# Finding the share of Si replaced by V that gives ZrRuSi (P-62m) the wanted density of states near the Fermi level

For ZrRuSi (P-62m), we look for the share of Si replaced by V at which the density of states near the Fermi level comes to 0.614 states/eV per atom, allowing 0.030 states/eV per atom either way. We use PBE in the unnamed plane-wave code for each calculation. Only the settings 0, 33.3, 66.7 and 100 % can be used for the runs, so we have to pick from this list.

Our first run is at 0 %. It gives 0.477 states/eV per atom. Here is what we know so far: the first run used the end of the range, and its value is too low. The remaining settings all lie on one side of it. Trying 66.7 % next, we get 0.943 states/eV per atom.

If we draw a straight line through the last two results, it hits the target at about 20 %. We run the nearest available setting, 33.3 %, and get 0.631 states/eV per atom. That is close enough to the target of 0.614 states/eV per atom, so the search stops here after three runs.